This record addresses the following question: at which biaxial strain in the (0001) plane does the density of C (R-3m) reach 2.35 g/cm³, within 0.01 g/cm³? The answer is determined by calculations with optB88-vdW in CP2K 2026.2. Results exist for the settings -4.5, -3, -1.5 and 0 % only. Intermediate settings were not computed.

The first run, at 0 %, gives 2.20 g/cm³. As stretching a crystal usually lowers its density, and the value obtained so far was too low, the search continued with -1.5 %. The result was 2.28 g/cm³. A linear estimate from the last two results places the target near -2.8 %. The closest setting, -3 %, gives 2.36 g/cm³. As the result falls within the tolerance, the search is complete.